Task: find the pressure at which Lu (hcp) has a lattice parameter a of 3.4066 Å (tolerance 0.0070 Å). Method: PBEsol, in GPAW 26.7.0. Only the settings 0, 2, 4 and 8 GPa are available for calculation.

Run 1 (0 GPa): 3.4477 Å.
It is known that pressure usually shortens the lattice parameters. With the value too high, the search moves to 4 GPa, which gives 3.3676 Å.
Estimate (straight line, last two runs): 2.1 GPa. Available setting closest to it: 2 GPa, with 3.4055 Å.
The target is 3.4066 Å, and this result is within the tolerance. Total: three runs.